The task is to find the pressure that brings the density of InAuO (Cmme) to 10.011 g/cm³, within 0.090 g/cm³. Each run is an r2SCAN calculation in VASP 6.6.1. Only the settings 0, 3, 6, 9 and 12 GPa are open to us.

First run: at 0 GPa, the result is 8.902 g/cm³. So far the value is too low. We know that pressure raises the density. The search therefore moves to 6 GPa. The result is 10.024 g/cm³. This meets the target within the tolerance. The search took two runs.